The question addressed here is which share of Sb replaced by Ge gives AlGa2InSb4 (Pmm2) a lattice parameter c of 12.537 Å, with a tolerance of 0.009 Å. The answer is obtained from r2SCAN calculations in the unnamed code. The set of admissible settings is restricted to 0, 6.25, 12.5 and 25 %.

A first calculation is carried out at 12.5 %. It gives 12.566 Å. Being above the target, this result calls for a second run to show the direction of change. At 0 %, the value is 12.501 Å. A linear estimate based on the last two results places the target near 6.9 %. The run is made at the closest available setting, 6.25 %, and yields 12.521 Å. The workflow reports no setting within the tolerance. The target of 12.537 Å falls between the results for the adjacent settings 6.25 % and 12.5 %. The smaller deviation occurs at 6.25 %, which gives 12.521 Å, and a straight-line interpolation between the two results reaches the target at about 8.5 %.